The search looked for an elastic constant C12 of 51 GPa, within 4 GPa, among 13 elemental crystals. Each candidate was calculated in turn in CP2K 2026.2 at the PBE+D3(BJ) level. Values of volume per atom from earlier calculations were available for all candidates and are given below.

| candidate | structure | volume per atom (Å³) |
|---|---|---|
| Se | P3_221 | 24.37 |
| Sn | I4/mmm | 27.34 |
| Na | bcc | 34.81 |
| Se | P3_121 | 24.30 |
| C | diamond | 5.64 |
| Sn | diamond | 35.98 |
| Ag | bcc | 16.98 |
| Ba | bcc | 61.79 |
| Al | fcc | 15.74 |
| Ca | bcc | 41.75 |
| Mg | bcc | 22.41 |
| Ge | diamond | 23.26 |
| Sn | fcc | 27.36 |

In earlier results for elemental crystals, those with a larger volume per atom tended to have a lower elastic constant C12. Candidates were chosen with this in mind.

1. The search began with Na, which gave 8 GPa.
2. The value lay below the target, so Ag, with a smaller volume per atom (16.98 Å³), followed. It gave 114 GPa.
3. From the last two results, a straight line gave a volume per atom of about 27.58 Å³ for the target. Sn (fcc), at 27.36 Å³, was the nearest remaining crystal and gave 50 GPa.

This crystal matched the target of 51 GPa, and the search was ended after three runs.